## Search over pressure for a chosen minimum direct gap of LuAl2BiO6 (Fm-3m)

Question: at which pressure does the minimum direct gap of LuAl2BiO6 (Fm-3m) reach 2.67 eV, within 0.01 eV? I answer it with PBEsol calculations in FLEUR. My calculations are restricted to 0, 3, 6 and 9 GPa, so the answer has to come from those runs.

Starting point: 0 GPa, giving 2.50 eV. My first run was at one end of the range of settings, and its value came out too low. That leaves only settings on one side, so I ran 3 GPa next. It gives 2.56 eV.

A straight line through the last two runs reaches the target at about 8.5 GPa. The nearest available setting is 9 GPa, which gives 2.67 eV. That is inside the tolerance, and I need no further runs.